The aim of this series of runs is to find the strain along [100] under uniaxial stress at which the volume per atom of FeB (Pnma) reaches 7.771 Å³, within 0.004 Å³. Each run is a PBEsol calculation in GPAW. The settings available for runs are -4.5, -3, -1.5 and 0 %, and each run uses exactly one of them.

The search begins at 0 %, where the result is 7.808 Å³.

The result up to here was too high. Given that stretching a crystal usually gives it more volume, the appropriate next setting was -1.5 %, and it gave 7.772 Å³.

The result falls within the tolerance around the target 7.771 Å³, which ended the search after two runs.